Which of the crystals that contain antimony has the wanted minimum direct gap

Among 11 crystals that contain antimony, which one has a minimum direct gap of 1.1 eV to within 0.1 eV? We calculate the minimum direct gap with HSE06@PBE in GPAW 26.7.0, taking one candidate at a time. The crystal structures used here had been relaxed beforehand with r2SCAN.

The table below gives the mean atomic mass of each candidate, which is known beforehand.

```
candidate    structure  mean atomic mass (u)
NaSbN2            R-3m                    43
ZnSb              Pbca                    94
Sr4Sb2O         I4/mmm                    87
NbSbO4          P2_1/c                    46
Al3Ga2InSb6         Pm                    89
Li2NbSbO6         P4/m                    32
Na3Sb         P6_3/mmc                    48
Al3InSbP3         Pmm2                    51
K2AgSbBr6        Fm-3m                    79
Ge2Sb2Te4Se         Cm                   109
Al3In3Sb5As       Pmm2                    92
```

We know from earlier results that, within crystals that contain antimony, a higher mean atomic mass usually comes with a smaller minimum direct gap, and we let this guide the choice.

The first candidate is ZnSb. Its minimum direct gap is 0.8 eV. Too low. Following the rule of thumb, we move to a lower mean atomic mass and calculate Sr4Sb2O (87 u), which gives 1.8 eV. Drawing a straight line through the last two results, we expect the target near a mean atomic mass of 92 u. The closest remaining candidate is Al3In3Sb5As (92 u), which yields 0.9 eV. A linear estimate based on the last two points places the target at a mean atomic mass of roughly 91 u. We therefore calculate Al3Ga2InSb6, whose mean atomic mass of 89 u is closest, and obtain 1.1 eV. This is close enough to the target of 1.1 eV, so this is the crystal we set out to find.